Screening crystals that contain yttrium by their maximum zone-centre phonon frequency without LO shift

This search asks which of 12 crystals that contain yttrium reaches a maximum zone-centre phonon frequency without LO shift of 475.99 cm⁻¹, within 20.00 cm⁻¹. We use PET-OMat-S in UPET 0.3.1 and calculate one candidate at a time.

We begin with what earlier calculations tell us: the bulk modulus of every candidate, shown in the table below.

| candidate | bulk modulus (GPa) |
|---|---|
| Y2Sc3N5 (C2/m) | 169.8 |
| YScN2 (P-3m1) | 170.9 |
| YSc2N3 (P2_1/m) | 173.7 |
| YZn3C2 (P6/mmm) | 119.9 |
| GdYPt2Bi2 (R3m) | 83.8 |
| Y2ScInN4 (R-3m) | 163.4 |
| Y2O3 (P-3m1) | 141.4 |
| GdY (R-3m) | 33.5 |
| RbYCr2O6 (P4/mmm) | 150.2 |
| LiYTe2 (R3m) | 19.0 |
| Y2Sc3N5 (R-3m) | 173.3 |
| Y2AlSi2Sn (C2/m) | 74.5 |

Earlier results for crystals that contain yttrium show that those with a higher bulk modulus mostly have a higher maximum zone-centre phonon frequency without LO shift. We used this to guide our choice of candidates. The first candidate is Y2AlSi2Sn, and its maximum zone-centre phonon frequency without LO shift comes out as 301.14 cm⁻¹. The result is below the target. Following the rule of thumb, we turn to a higher bulk modulus and try YZn3C2 (119.9 GPa), which gives 340.52 cm⁻¹. Since we are below the target, we look for a higher bulk modulus. For Y2ScInN4 it is 163.4 GPa, and the result is 576.04 cm⁻¹. From a linear estimate based on the last two results, a bulk modulus of about 144.9 GPa should reach the target. The best match left is Y2O3, at 141.4 GPa, which gives 485.38 cm⁻¹. This crystal is therefore the one we set out to find, with 475.99 cm⁻¹ as the target, and no further candidates needed checking.